Out of 12 crystals that contain cadmium we seek one whose band gap is 1.38 eV to within 0.08 eV, computing the band gap for one candidate at a time with rSCAN in GPAW 26.7.0. Before these calculations, the crystal structures had been relaxed with r2SCAN. Known values of the mean atomic mass for the candidates are as follows.

```
candidate                   mean atomic mass (u)
Mg2ZnCdS4 (Cm)                             44.33
Zn2CdS3 (Cmc2_1)                           56.56
Mg2ZnCdSe4 (Cm)                            67.79
MnCdSe2 (Cm)                               81.32
Cd3TeSeS (P3m1)                            95.98
In2CdTe4 (Ama2)                           121.78
Cd6TeSeS4 (P3m1)                           84.11
Mg2ZnCd3Te6 (C222)                        101.40
Cd2TeSe (Pmn2_1)                          107.85
Cd2TeSe (P-4m2)                           107.85
CsCdBr3 (cubic perovskite)                 97.01
Mg2ZnCdTe4 (Cm)                            92.10
```

In earlier results for crystals that contain cadmium, those with a higher mean atomic mass mostly had a smaller band gap. This trend is used to decide which candidate to try next.

The first candidate is Mg2ZnCdS4, with a band gap of 2.61 eV.

The value is too high, so the search turns to a higher mean atomic mass: MnCdSe2, at 81.32 u, gives 1.38 eV.

The deviation is within the tolerance. The crystal sought has therefore been found after two runs.